At which strain along [1-100] under uniaxial stress does the volume per atom of SiC (P6_3mc) reach 10.122 Å³, within 0.010 Å³? To answer this, we ran PET-MAD-S 1.6+D3(BJ) calculations in UPET 0.3.1. Runs exist for -1.6, -0.8, 0, +0.8 and +1.6 % and for no other settings.

At 0 %, the first result is 10.238 Å³. So far the result is too high. We know that stretching a crystal usually gives it more volume, so the search moves to −0.8 %. That run gives 10.184 Å³. Drawing a straight line through the last two results puts the target near −1.72 %. The nearest setting we can use is −1.6 %, with a result of 10.129 Å³. It is within the tolerance, so the search is done after three runs.